## Search for a target ionisation energy among films with (0001) faces

I go through 13 films with (0001) faces one by one, calculating the ionisation energy with PBE0@PBE in GPAW, until one is within 0.20 eV of 3.80 eV. Before these calculations I had relaxed all crystal structures with PBE. From earlier calculations I already have the band gap of each candidate:

```
candidate        crystal structure                     film  band gap (eV)
Al2O3(0001)                   R-3c                    8.7 Å            7.1
Li3Sb(0001)               P6_3/mmc                   16.7 Å            1.9
Si5S2O8(0001)                    –    9 Å, S at the surface            4.9
Ga2O3(0001)                   R-3c                    4.5 Å            4.7
SiO2(0001)                  P3_121                    9.2 Å            6.3
Si3N4(0001)                 P6_3/m                    4.4 Å            3.4
In2S3(0001)                   R-3c                    8.9 Å            3.4
Ge3N4(0001)                      –    8 Å, N at the surface            2.6
Ge15P2N18(0001)                  –    8 Å, P at the surface            2.8
MgSiO3(0001)                   R-3                    9.1 Å            6.3
GeO2(0001)                  P3_121                    7.7 Å            5.1
In2O3(0001)                      –  10 Å, In at the surface            3.4
YIn3O6(0001)                     –   10 Å, Y at the surface            3.9
```

Among films with (0001) faces, a larger band gap has mostly gone with a higher ionisation energy in earlier results, so I let the band gap guide my choice. For GeO2(0001), the first candidate, the ionisation energy is 10.03 eV. Too high, so next a crystal with a smaller band gap: Li3Sb(0001), at 1.9 eV. It gives 3.80 eV. This is the crystal I was looking for, and the search ends after two runs.